The question is at which biaxial strain in the (001) plane the volume per atom of LiBeP (P4/nmm) reaches 13.11 Å³, within 0.02 Å³. Calculations with r2SCAN in VASP are used to answer it. No settings other than 0, +0.5, +1 and +1.5 % can be run.

The search begins at +1 %, which yields 13.20 Å³. The value so far is too high. It is known that stretching a crystal usually gives it more volume. The next run therefore uses 0 %, which gives 13.00 Å³. Drawing a straight line through the two latest points places the target near +0.55 %. The run is made at +0.5 %, the nearest available setting, and gives 13.11 Å³. This meets the target of 13.11 Å³ within the tolerance. Three runs were needed in total.